To find the biaxial strain in the (0001) plane at which Ga4TeSe2S (P3m1) has a mean nearest-neighbour distance of 2.443 Å, within 0.002 Å, a series of PBE+D3(BJ) calculations was run in GPAW. Runs can be performed at -4.5, -3, -1.5 and 0 %, and at no settings in between.

Starting from 0 %, the first result is 2.474 Å. At this point the result is too high. It is known that stretching a crystal usually moves its atoms apart. This points the search toward -3 %, where the value is 2.453 Å.

According to a straight line through the previous two runs, the target lies at about -4.4 %. At -4.5 %, the setting closest to this, the calculation gives 2.443 Å. This meets the target of 2.443 Å within the tolerance, so the search stops after three runs.

The following table gathers every run from the preceding description, in chronological order.

| strain (%) | mean nearest-neighbour distance (Å) |
|---|---|
| 0 | 2.474 |
| -3 | 2.453 |
| -4.5 | 2.443 |